Calculations with HSE06 in VASP are used to find which of 15 crystals that contain indium reaches a band gap of 2.10 eV, within 0.10 eV. We go through the candidates one by one. These results rest on structures relaxed with PBEsol, which is another method than the one used here.

We start from what is known. The following table lists the mean atomic mass of each candidate.

| candidate | structure | mean atomic mass (u) |
|---|---|---|
| NbIn2SbO8 | P2 | 47.69 |
| ScGaIn2N4 | Cm | 50.04 |
| Y2InCu3O6 | C2/m | 48.27 |
| Al3In2As3P2 | R3m | 59.73 |
| In3AsP2 | Imm2 | 80.22 |
| GaInSb2 | I-42d | 107.02 |
| AlGaIn2O6 | P-6m2 | 42.23 |
| Al3Ga4InP8 | Pm | 45.15 |
| LiIn2CuTe4 | I-4 | 101.32 |
| ScGa2InB4N8 | C2 | 28.41 |
| YAlInN3 | P2_1 | 45.45 |
| AlGa4In3P8 | Pm | 56.13 |
| InTe | P6_3/mmc | 121.21 |
| KIn3P2Te2 | P-4m2 | 87.59 |
| Sc2GaInS6 | Cm | 46.68 |

We can make use of earlier results for crystals that contain indium. In those, the mean atomic mass and the band gap mostly move in opposite directions, so a higher mean atomic mass points to a smaller band gap. First in line is InTe. The calculated band gap is 0.00 eV. Too low. To bring the value up, we move to a lower mean atomic mass. The next candidate is In3AsP2 with 80.22 u, and it gives 1.12 eV. From the last two points, a straight line gives a mean atomic mass of about 44.35 u for the target. We pick Al3Ga4InP8, whose mean atomic mass of 45.15 u is nearest, and obtain 2.23 eV. A straight line through the last two results puts the target at a mean atomic mass of about 49.26 u. Of the crystals left, ScGaIn2N4 comes nearest, with 50.04 u. It gives 2.10 eV. The result lies within the tolerance, so we have found the crystal we wanted after four runs.